Looking through crystals with the half-Heusler structure for a crystal with a given transverse speed of sound

Using CP2K 2026.2 with PBE, we go through 10 crystals with the half-Heusler structure, one at a time, to find a transverse speed of sound of 4.23 km/s within 0.05 km/s. The candidates and their mean atomic mass, which is known in advance, are as follows.

| candidate | mean atomic mass (u) |
|---|---|
| MnIrSb | 123.0 |
| MgCuSb | 69.9 |
| ScPtSb | 120.6 |
| TiFeTe | 77.1 |
| YPtSb | 135.2 |
| LaPtBi | 181.0 |
| TaFeSb | 119.5 |
| MnPtSb | 123.9 |
| TiNiSi | 44.9 |
| LuNiP | 88.2 |

We let earlier results for crystals with the half-Heusler structure guide the choice. In those, the ones with a higher mean atomic mass mostly have a lower transverse speed of sound.

Our first calculation is for YPtSb, and it gives a transverse speed of sound of 2.30 km/s. With the result below the target, the next choice is TiNiSi, which has a lower mean atomic mass of 44.9 u. Its result is 4.25 km/s. That matches the target of 4.23 km/s, so this is the crystal we were looking for, found after two runs.